Searching elemental crystals for a target maximum zone-centre phonon frequency without LO shift

Among 12 elemental crystals, we want the one that reaches a maximum zone-centre phonon frequency without LO shift of 154 cm⁻¹, within 6 cm⁻¹. We compute the maximum zone-centre phonon frequency without LO shift with optB88-vdW in VASP, one crystal after another. From earlier calculations we already have the mean nearest-neighbour distance of each candidate, and we put them in a table.

| candidate | mean nearest-neighbour distance (Å) |
|---|---|
| Co (hcp) | 2.46 |
| Ir (hcp) | 2.74 |
| Ru (hcp) | 2.66 |
| Sn (hcp) | 3.36 |
| Ag (hcp) | 2.90 |
| Ga (Cmce) | 2.53 |
| Ge (diamond) | 2.49 |
| C (diamond) | 1.55 |
| Al (hcp) | 2.83 |
| Sn (diamond) | 2.87 |
| Sc (hcp) | 3.18 |
| Te (P3_121) | 2.92 |

Earlier results for elemental crystals show that those with a larger mean nearest-neighbour distance mostly have a lower maximum zone-centre phonon frequency without LO shift. We use that to pick which candidate to try.

The first candidate is Ge, which gives 273 cm⁻¹. The result is above the target, so we go for a larger mean nearest-neighbour distance. With Ru, at 2.66 Å, we get 254 cm⁻¹. Too high. We move to a larger mean nearest-neighbour distance and take Al, whose mean nearest-neighbour distance is 2.83 Å. It gives 266 cm⁻¹. The result for Al moves away from the target, against the rule of thumb, so mean nearest-neighbour distance is not all that matters. We keep searching. Since we're above the target, we try Ag, with its larger mean nearest-neighbour distance of 2.90 Å. It gives 158 cm⁻¹. This crystal fits 154 cm⁻¹, and the search ends here after four runs.